Picking a crystal from the crystals of space group P-6m2 by its formation energy

I am searching 9 crystals of space group P-6m2 for a formation energy of -0.9051 eV/atom, within 0.0300 eV/atom, calculating one candidate at a time with PBE+D3(BJ) in GPAW.

The volume per atom for every candidate is known from previous runs. Here they are:

| candidate | volume per atom (Å³) |
|---|---|
| VReTe2S2 | 18.74 |
| HfWSe4 | 21.89 |
| V2SeS3 | 17.10 |
| CdPbSe2 | 33.42 |
| WSnTeS3 | 21.08 |
| WMoSe4 | 19.74 |
| TaPBr | 19.25 |
| GaCuTeSe | 24.52 |
| ScIn2BiP2 | 29.28 |

For crystals of space group P-6m2, earlier results suggest that when the volume per atom is larger, the formation energy is mostly higher as well. That guides my next pick.

Candidate 1 is WMoSe4. Result: -0.6229 eV/atom. Too high. I moved to V2SeS3, whose volume per atom is smaller (17.10 Å³), and got -0.9166 eV/atom. Good enough: this crystal meets the target, and it took two runs.